Among 9 crystals of four elements, a crystal with a transverse speed of sound of 3.33 km/s (tolerance 0.10 km/s) is sought. Candidates are calculated one after the other with PBEsol using the unnamed code.

The following table gives the mean atomic mass, already known, for every candidate.

```
candidate,mean atomic mass (u)
ZnAg2SnS4 (I-42m),66.01
HfTiNbN3 (P3m1),60.21
In2Ag2S3O (Pm),69.69
TiNbAl12W2 (Pmmm),52.01
Al4CoNiRu2 (I4/mmm),53.46
Sc4AlInN6 (Cmmm),33.81
TiMo3CN3 (P3m1),48.72
Ba2ZrTiS6 (Fm-3m),60.61
Ba2TiSnO6 (Fm-3m),53.72
```

For crystals of four elements, a lower transverse speed of sound has mostly been found together with a higher mean atomic mass in earlier results, and candidates are chosen on this basis.

1. Starting with HfTiNbN3, the result is 4.26 km/s.
2. Since the result is too high, a higher mean atomic mass is required. The candidate ZnAg2SnS4 (66.01 u) gives 1.96 km/s.
3. A straight line through the last two results puts the target at a mean atomic mass of about 62.56 u. Of the candidates left, Ba2ZrTiS6 comes nearest, at 60.61 u. It gives 3.04 km/s.

On the basis of the results obtained and the rule by which the search was guided, the wanted crystal is expected to have a mean atomic mass between 60.21 u and 60.61 u. No untried candidate falls within this range, and the search is therefore closed without a match. The closest result, 3.04 km/s, was obtained for Ba2ZrTiS6.